# Search for the share of Cd replaced by Zn that gives CdO (zinc blende) the wanted band gap

For CdO (zinc blende), the share of Cd replaced by Zn was sought at which the calculated band gap equals 0.479 eV within 0.070 eV. All runs used r2SCAN in GPAW 26.7.0. Structural relaxation had been carried out separately with PBE, prior to the calculations reported here. Only the settings 25, 50, 75 and 100 % were accessible in the calculations.

The search begins at 25 %, where the result is 0.170 eV. The first run was made at one end of the available range, and its result was too low. Only settings on one side of it therefore remain, and the next run uses 50 %, which gives 0.336 eV. Joining the last two runs by a straight line gives an estimate of about 72 %, and the closest setting that can be used, 75 %, gives 0.685 eV. Although 0.479 eV falls between the results for the neighbouring settings 50 % and 75 %, neither comes within the tolerance. Of the two, 50 % is closer, giving 0.336 eV. Interpolating linearly between them places the target at about 60 %.